### Tuning of the minimum direct gap of ZrGe2N4 (R3m) by strain along [0001] under uniaxial stress

The strain along [0001] under uniaxial stress at which the minimum direct gap of ZrGe2N4 (R3m) reaches 1.98 eV within 0.02 eV is sought. It is determined by HSE06 calculations with VASP 6.6.1. All structures had been relaxed with PBEsol before the values were calculated. The settings available for runs are limited to -1.5, 0, +1.5 and +3 %.

Starting at +3 %, the result is 1.87 eV. A result below the target was obtained at the very first setting, which lay at one end of the range. Only one direction was therefore left open, and 0 % was run next, giving 2.12 eV. A straight line through the last two runs reaches the target at about +1.7 %. The nearest available setting is +1.5 %, which gives 1.98 eV. The target of 1.98 eV is thus met within the tolerance, and the search is concluded after three runs.